I ask at which biaxial strain in the plane normal to [001] the shortest interatomic distance of B (R-3m) reaches 1.656 Å, within 0.001 Å, and answer it with PBEsol calculations in the unnamed plane-wave code. Calculations can be done at -3.44, 0, +0.38 and +1.43 % and at no other settings.

I start at 0 % and obtain 1.667 Å. So far the result is too high. It is known that stretching a crystal usually moves its atoms apart. This points me to −3.44 %, and that run gives 1.656 Å. With this value inside the tolerance, the search is complete after two runs.